# Tuning the lattice parameter c of Li3Sb (P6_3/mmc) by share of Sb replaced by As

Find the share of Sb replaced by As at which Li3Sb (P6_3/mmc) has a lattice parameter c of 8.25 Å, within 0.03 Å. The runs use PBEsol in VASP. Runs are possible only at 0, 33.3, 50, 83.3 and 100 %.

Run 1, at 100 %, gives 7.73 Å.
Too low already at the end setting: this leaves only the settings on one side. Trying 83.3 % next gives 7.83 Å.
Drawing a straight line through the last two points puts the target near 13 %. We run the nearest setting, 0 %, and get 8.26 Å.
This matches 8.25 Å within the tolerance, which ends the search.